Electron affinity among films that contain magnesium

Which of 11 films that contain magnesium has an electron affinity of 2.03 eV, within a tolerance of 0.08 eV? To answer this, the electron affinity is computed for each candidate in turn with PBE in the unnamed plane-wave code. The band gaps of the candidates are known from previous calculations and are given below.

| candidate | crystal structure | film | band gap (eV) |
|---|---|---|---|
| MgS2(11-20) | R-3m | 15.9 Å | 0.991 |
| Mg2Zn3SnSe3S3(10-10) | P31m | 12.1 Å | 1.538 |
| MgBe3O4(11-20) | P3m1 | 5.7 Å | 4.098 |
| MgZn3Se2S2(11-20) | P3m1 | 6.0 Å | 2.406 |
| Mg4Zn3O7(100) | C2/m | 9.5 Å | 1.550 |
| K2MgMnF6(110) | C2/m | 12.4 Å | 2.203 |
| MgZnCdO3(11-20) | P3m1 | 6.3 Å | 0.988 |
| Mg4TeSe3(11-20) | R3m | 4.3 Å | 2.898 |
| Mg2ZnSi3N6(010) | Cm | 4.6 Å | 1.130 |
| MgCoO2(100) | Pmn2_1 | 4.9 Å | 0.352 |
| MgZnSeS(11-20) | P3m1 | 10.1 Å | 2.442 |

For films that contain magnesium, the electron affinity has been found in most cases to decrease as the band gap increases, which informs the selection of the next candidate.

The search begins with Mg2Zn3SnSe3S3(10-10), for which the calculation gives 3.48 eV. Because this value is above the target, the next calculation concerns Mg4TeSe3(11-20), whose band gap is larger, at 2.898 eV. It returns 3.24 eV. Since the value exceeds the target, the search turns to a crystal with a larger band gap, namely MgBe3O4(11-20) (4.098 eV). The result is 2.08 eV. This crystal is therefore the one sought, and the search concludes.